The task is to find, among 11 crystals of three elements, one whose minimum direct gap is 0.44 eV, within 0.10 eV. Candidates are calculated one after another with LDA in ABINIT.

For each candidate, the mean nearest-neighbour distance from earlier calculations is listed here.

| candidate | structure | mean nearest-neighbour distance (Å) |
|---|---|---|
| Al3As2N | I-4m2 | 2.190 |
| GaAlN2 | R-3m | 2.034 |
| HgPbO2 | R-3m | 2.085 |
| InAlN2 | R3m | 1.933 |
| BiPO4 | I4_1/a | 1.685 |
| Ga4As3P | P-43m | 2.380 |
| CaSnO3 | P4mm | 2.076 |
| KZnAs | P6_3/mmc | 2.738 |
| BiAsO4 | I4_1/a | 1.815 |
| Li8GeO6 | P6_3cm | 1.851 |
| MgSnAs2 | I-42d | 2.589 |

We choose candidates with one rule in mind: in earlier results for crystals of three elements, those with a larger mean nearest-neighbour distance mostly had a smaller minimum direct gap.

First up is BiAsO4, which gives 3.14 eV.

That result is too high, so a crystal with a larger mean nearest-neighbour distance comes next: Ga4As3P, whose mean nearest-neighbour distance is 2.380 Å. It gives 0.81 eV.

From the last two results, a linear estimate places the target at a mean nearest-neighbour distance of about 2.470 Å. Among the candidates left, MgSnAs2 with 2.589 Å is nearest. It gives 0.50 eV.

This is the crystal we were looking for, so the search ends here.